We look among 11 films with (11-20) faces for one with an electron affinity of 0.634 eV, within 0.100 eV. The electron affinity is calculated with PBEsol in SIESTA 5.4.2, one candidate after another. The geometries entering these calculations come from an earlier relaxation with LDA. We begin from the band gap of the candidates, taken from earlier calculations and given in the table that follows.

```
candidate            crystal structure                    film  band gap (eV)
ScInO3(11-20)                      R-3                  10.7 Å           2.38
Y2Ga5In3N10(11-20)                   –   8 Å, Y at the surface           1.38
Y2ScInN4(11-20)                   R-3m                   8.3 Å           0.62
GaP(11-20)                    wurtzite                   7.6 Å           1.71
SiGe2C(11-20)                      R3m                   3.5 Å           0.72
BaCa2Sb2(11-20)                  P-3m1                   5.1 Å           1.74
GaInSbAs(11-20)                   P3m1                   6.4 Å           0.36
Al2Ga5In3N10(11-20)                  –  8 Å, Al at the surface           1.17
KScO2(11-20)                      R-3m                   4.8 Å           2.67
CdPbTe2(11-20)                    R-3m                   4.4 Å           1.05
CdHgTeSe(11-20)                   P3m1                   8.8 Å           1.34
```

For films with (11-20) faces, earlier results indicate that the electron affinity is mostly smaller where the band gap is larger. The choice of candidates follows this trend. We begin with GaP(11-20), whose electron affinity comes out at 3.757 eV. To bring the value down, the next candidate is ScInO3(11-20), with a larger band gap, namely 2.38 eV. Its result is 4.030 eV. Contrary to the rule of thumb, ScInO3(11-20) takes us further from the target. The band gap evidently does not decide the matter alone, and we continue. To bring the value down, the next candidate is KScO2(11-20), with a larger band gap, namely 2.67 eV. Its result is 0.699 eV. This crystal therefore meets the target of 0.634 eV within the tolerance, and the search ends after three runs.